We are looking for a crystal with an elastic constant C11 of 70.32 GPa, within 6.00 GPa, among 14 crystals of the CsCl type. The elastic constant C11 of each candidate is calculated with PET-OMat-S in UPET 0.3.1, one by one. From previous calculations, the candidates have these values of mean nearest-neighbour distance:

```json
[
  {"candidate": "PtGe", "mean nearest-neighbour distance (Å)": 2.7667},
  {"candidate": "LaAg", "mean nearest-neighbour distance (Å)": 3.3209},
  {"candidate": "MnNi", "mean nearest-neighbour distance (Å)": 2.5222},
  {"candidate": "ZnAu", "mean nearest-neighbour distance (Å)": 2.7588},
  {"candidate": "ZrZn", "mean nearest-neighbour distance (Å)": 2.8926},
  {"candidate": "InRh", "mean nearest-neighbour distance (Å)": 2.8040},
  {"candidate": "ThBi", "mean nearest-neighbour distance (Å)": 3.4156},
  {"candidate": "VFe", "mean nearest-neighbour distance (Å)": 2.4921},
  {"candidate": "CoSn", "mean nearest-neighbour distance (Å)": 2.7321},
  {"candidate": "TiZn", "mean nearest-neighbour distance (Å)": 2.7245},
  {"candidate": "NbCu", "mean nearest-neighbour distance (Å)": 2.7116},
  {"candidate": "TiRu", "mean nearest-neighbour distance (Å)": 2.6680},
  {"candidate": "ZnRh", "mean nearest-neighbour distance (Å)": 2.6177},
  {"candidate": "InNi", "mean nearest-neighbour distance (Å)": 2.7258}
]
```

For crystals of the CsCl type, earlier results show that mean nearest-neighbour distance and elastic constant C11 tend to move in opposite directions: a larger mean nearest-neighbour distance mostly means a lower elastic constant C11. We use this to pick the next candidate. The first candidate is VFe, with an elastic constant C11 of 252.66 GPa. The value lies above the target. A crystal with a larger mean nearest-neighbour distance should help, so ZrZn (2.8926 Å) is next, giving 126.85 GPa. That is too high, so the next pick has a larger mean nearest-neighbour distance: LaAg, at 3.3209 Å. It gives 74.16 GPa. That matches the target of 70.32 GPa, so this crystal is the one the search was after.